This search looks for the share of Si replaced by Ga at which the lattice parameter a of MoSi (P2_13) equals 4.869 Å within 0.002 Å. Each run is an r2SCAN calculation in VASP. In this workflow I am limited to the settings 0, 6.25, 12.5 and 25 %.

Starting at 0 %, I get 4.860 Å. Run one was made at the extreme setting and fell short of the target. With the remaining settings all on one side, 6.25 % came next. Its result was 4.869 Å. The value is within the tolerance, which completes the search in two runs.